# Choosing the share of Hg replaced by Zn for a desired density in HgTe (zinc blende)

The aim of this search is to find the share of Hg replaced by Zn at which the density of HgTe (zinc blende) reaches 6.4 g/cm³, within 0.1 g/cm³. The question is answered with PBEsol calculations in VASP 6.6.1. For this question, the available settings are 0, 25, 50, 75 and 100 %. Runs at any setting in between cannot be made.

As a starting point, a run at 25 % yields 7.4 g/cm³. This is too high, and a single run does not show which way the setting should move, so a second run is made at 50 %. It gives 7.0 g/cm³. The last step went in the right direction but not far enough, so the next run is made further on, at 75 %. It gives 6.4 g/cm³. With this result the target of 6.4 g/cm³ is met within the tolerance, and the search ends.